Calculations with r2SCAN in GPAW 26.7.0 serve to find the biaxial strain in the (110) plane that brings the minimum direct gap of TiNiSi (half-Heusler) to 1.53 eV, to within 0.02 eV. Before these calculations, the geometries were relaxed with PBE. Calculations are available only at -3.6, -2.4, -1.2 and 0 %, so the answer must be chosen from these settings.

The first run, at 0 %, gives 1.58 eV.

The opening run, at the outermost setting, returned a value that is too high. The remaining candidates all lie on one side of it, so -2.4 % follows, with a result of 1.36 eV.

The target lies between the results at -2.4 % and 0 %, so the next run is at -1.2 %, between them. It gives 1.47 eV.

The search ends without a match. Neighbouring settings -1.2 % and 0 % give results on either side of 1.53 eV, neither within the tolerance. Of the two, 0 % comes closest with 1.58 eV. Interpolating linearly between them gives about -0.5 % for the target.